### Finding the share of Pt replaced by Pd that gives HgPt2Te3 (P-3m1) a wanted lattice parameter c

Question: at what share of Pt replaced by Pd is the lattice parameter c of HgPt2Te3 (P-3m1) equal to 5.5076 Å, within 0.0030 Å? Method: r2SCAN calculations with VASP 6.6.1. The choice is limited to 0, 25, 50, 75 and 100 %, the only settings at which runs can be made.

We start at 0 % and get 5.5628 Å.

The first result, taken at an end of the range, was too high. That leaves settings on one side only, so we go on with 50 %, which yields 5.5272 Å.

A straight line through the last two runs reaches the target at about 78 %. The nearest available setting is 75 %, which gives 5.5179 Å.

We need to go further in the same direction. At 100 %, the result is 5.5057 Å.

That is close enough to the target of 5.5076 Å, and we are done after four runs.

An interpolation between the runs puts exactly 5.5076 Å at about 96.1 %.